Finding the strain along [100] under uniaxial stress that gives NiRuSiGe (Pmn2_1) a chosen density

The question is which strain along [100] under uniaxial stress gives NiRuSiGe (Pmn2_1) a density of 8.08 g/cm³, with a tolerance of 0.01 g/cm³. Runs with PBEsol in CP2K settle it. The setting must come from the list -3, -2, -1 and 0 %, as these are the only values at which a run is possible.

The first run, at 0 %, gives 8.01 g/cm³.

The value so far is too low. Since stretching a crystal usually lowers its density, the next run moves to -2 %, which gives 8.08 g/cm³.

The value falls within the tolerance, which concludes the search.